In this part we want to find the biaxial strain in the (111) plane at which the minimum optical phonon frequency of InAg3 (Cu3Au type) reaches 95 cm⁻¹, within 1 cm⁻¹. To answer this we ran calculations with PBE in SIESTA. Our choice was restricted to the settings we could actually run, which were -0.8, 0, +0.8 and +1.6 %.

The first run, at +1.6 %, gives 82 cm⁻¹. The value from the first run, at the extreme setting, was too low. With only one direction left to go, we moved on to +0.8 %. This run gave 88 cm⁻¹.

Drawing a straight line through the last two results puts the target near -0.13 %, so we ran the closest available setting, 0 %, and got 91 cm⁻¹. The linear estimate from the last two runs is about -1.07 %. We used -0.8 %, the nearest available setting, which gives 95 cm⁻¹. We stopped here, since this result is within the tolerance. In total the search took four runs.